This search covers 9 films that contain mercury. The target is an ionisation energy of 5.4 eV, with a tolerance of 0.1 eV, and I calculate the candidates singly with r2SCAN in the unnamed plane-wave code.

I start from earlier calculations, which give the band gap for every candidate:

```json
[
  {"candidate": "ZnHg2TeS2(100)", "crystal structure": "Imm2", "film": "4.3 Å", "band gap (eV)": 1.93},
  {"candidate": "Zn2CdHg2Te5(010)", "crystal structure": "Imm2", "film": "6.7 Å", "band gap (eV)": 1.31},
  {"candidate": "MgHgS2(010)", "crystal structure": "Cm", "film": "4.1 Å", "band gap (eV)": 2.54},
  {"candidate": "Hg3TeS2(11-20)", "crystal structure": "P3m1", "film": "8.8 Å", "band gap (eV)": 0.97},
  {"candidate": "Mg2Cd2HgTeSe4(100)", "crystal structure": "C2", "film": "4.8 Å", "band gap (eV)": 1.65},
  {"candidate": "CdHgS2(100)", "crystal structure": "Pna2_1", "film": "7.2 Å", "band gap (eV)": 1.47},
  {"candidate": "Mg2CdHgTe4(11-20)", "crystal structure": "P3m1", "film": "9.2 Å", "band gap (eV)": 1.99},
  {"candidate": "Cd3Hg2Se2S3(11-20)", "crystal structure": "R3m", "film": "4.3 Å", "band gap (eV)": 1.91},
  {"candidate": "MgZnHgTe3(11-20)", "crystal structure": "P3m1", "film": "11.2 Å", "band gap (eV)": 1.58}
]
```

To choose the next candidate, I relied on earlier results for films that contain mercury: in these, a larger band gap mostly comes with a higher ionisation energy.

Starting with ZnHg2TeS2(100), I get 5.7 eV for the ionisation energy. Above target, so the next candidate is MgZnHgTe3(11-20), with a smaller band gap of 1.58 eV. It gives 5.4 eV. I therefore ended the search here, since this is the crystal I set out to find.